**The search for a specified surface energy among films with (10-10) faces**

Which of 9 films with (10-10) faces has a surface energy of 2.88 J/m², to within 0.09 J/m²? To answer this, the surface energy is calculated for one candidate at a time, with PET-OMAD-S in UPET. For each candidate, the mean nearest-neighbour distance is already known from previous calculations. These values are collected below.

<table>
<tr><th>candidate</th><th>crystal structure</th><th>film</th><th>mean nearest-neighbour distance (Å)</th></tr>
<tr><td>GaAs(10-10)</td><td>wurtzite</td><td>13.9 Å</td><td>2.43</td></tr>
<tr><td>CaCdPb(10-10)</td><td>P-62m</td><td>20.0 Å</td><td>3.06</td></tr>
<tr><td>Hf2TiN3(10-10)</td><td>P-3m1</td><td>8.2 Å</td><td>2.07</td></tr>
<tr><td>SrLi4P2(10-10)</td><td>R-3m</td><td>3.7 Å</td><td>2.42</td></tr>
<tr><td>TiNbC2(10-10)</td><td>R-3m</td><td>3.6 Å</td><td>2.05</td></tr>
<tr><td>PtTeSe(10-10)</td><td>P-3m1</td><td>10.2 Å</td><td>2.57</td></tr>
<tr><td>WMoN2(10-10)</td><td>P-3m1</td><td>9.8 Å</td><td>2.12</td></tr>
<tr><td>NiAs(10-10)</td><td>NiAs type</td><td>12.6 Å</td><td>2.38</td></tr>
<tr><td>Zn(10-10)</td><td>hcp</td><td>9.2 Å</td><td>2.62</td></tr>
</table>

The choice is guided by earlier results for films with (10-10) faces, in which those with a larger mean nearest-neighbour distance mostly have a lower surface energy.

The first candidate is GaAs(10-10), whose surface energy comes out as 0.57 J/m². Since the value falls short of the target, the next candidate should have a smaller mean nearest-neighbour distance. This is TiNbC2(10-10), at 2.05 Å, which yields 3.06 J/m². The last two results, taken on a straight line, point to a mean nearest-neighbour distance of about 2.08 Å. We therefore take Hf2TiN3(10-10), whose mean nearest-neighbour distance of 2.07 Å is nearest, and obtain 2.87 J/m². This is the crystal that was sought, so the search stops after three runs.